Aim: find the biaxial strain in the (010) plane at which B6PN5 (Cm) has a band gap of 0.900 eV, within 0.020 eV. The runs use PBEsol in VASP. Only -2, -1, 0, +1 and +2 % are on offer as run settings.

The first run, at 0 %, gives 1.043 eV.

That is too high, and one run does not show which way to go, so a second run is made at -2 %. It gives 1.288 eV.

On a straight line through the last two results, the target would lie at about +1.2 %. The nearest setting to hand is +1 %. It gives 0.938 eV.

That step helped but fell short, and the next run goes on to +2 %. Result: 0.839 eV.

Neither +1 % nor +2 % is close enough, although 0.900 eV lies between their results and no setting exists in between. The nearer of the two is +1 %, at 0.938 eV. A linear estimate gives roughly +1.4 % for the target.